Using GPAW 26.7.0 with HSE06@PBE, we change the pressure for Na2Li2SeO (R3m) until its band gap lies within 0.030 eV of 2.587 eV. Geometries come from an earlier relaxation with PBEsol. The available settings are 0, 3, 6 and 12 GPa, and no others.

A first calculation at 12 GPa yields 3.278 eV. The first run used an end setting of the range and its result was too high, so only settings on one side remain. The next is 6 GPa, which gives 2.918 eV. A linear estimate based on the last two runs gives about 0.5 GPa. The closest setting available is 0 GPa, with 2.587 eV. The result is close enough to 2.587 eV, and the search ends here.